For MgSiSnO5 (Amm2), the band gap depends on the strain along [001] under uniaxial stress. The search seeks a band gap of 4.034 eV, within 0.020 eV. The calculations use the unnamed code with HSE06. All structures were first relaxed with r2SCAN. The values were then calculated on these structures. Calculations are available only at 0, +0.8, +1.6 and +2.4 %.

The first run, at +0.8 %, gives 4.076 eV. The result is too high. A second run at +1.6 % shows the direction. It gives 3.996 eV. No available setting met the tolerance. The target of 4.034 eV lies between the results for +0.8 % and +1.6 %, but neither is close enough. The closer result came from +1.6 %, with 3.996 eV. A straight line between the two results reaches 4.034 eV at about +1.22 %.